This search seeks the strain along [110] under uniaxial stress for which the density of TaNbC2 (P4/mmm) equals 11.039 g/cm³ within 0.007 g/cm³. All runs are r2SCAN calculations in VASP. Only the settings -0.75, 0, +0.75 and +1.5 % are available for calculation.

The search starts at +0.75 %, which gives 10.996 g/cm³. The search has so far given a value that is too low. We used the fact that stretching a crystal usually lowers its density to choose the next setting. That setting is -0.75 %. The result is 11.088 g/cm³.

Drawing a straight line through the last two runs gives about +0.05 %. At 0 %, the nearest available setting, the result is 11.043 g/cm³. The target is met within the tolerance. The search ends with this run.